## Which thickness of a film with (001) faces sets the band gap of RbF (rock salt) to a given value

The aim is the thickness of a film with (001) faces at which RbF (rock salt) has a band gap of 5.571 eV (tolerance 0.008 eV). Runs were done with r2SCAN in the unnamed code. There are no runs outside 5.7, 11.5, 17.2 and 23 Å, so intermediate settings cannot be checked.

Starting at 11.5 Å gives 5.682 eV.

Above the target, and one run cannot tell which way to move. At 5.7 Å: 5.569 eV.

This meets the target within the tolerance. Total: two runs.